### Finding the biaxial strain in the (11-20) plane that sets the mean nearest-neighbour distance of CoRh (WC type)

Which biaxial strain in the (11-20) plane gives CoRh (WC type) a mean nearest-neighbour distance of 2.570 Å, within 0.001 Å? Runs with PBEsol in VASP are used to find it. Runs are available only at 0, +0.5, +1 and +1.5 %.

The search starts at 0 %. The result is 2.561 Å.
The last result was too low. The next setting was chosen on the side indicated by a known effect. That effect is that stretching a crystal usually moves its atoms apart. With +0.5 %, the value is 2.570 Å.
This value lies close enough to the target of 2.570 Å. The search is complete.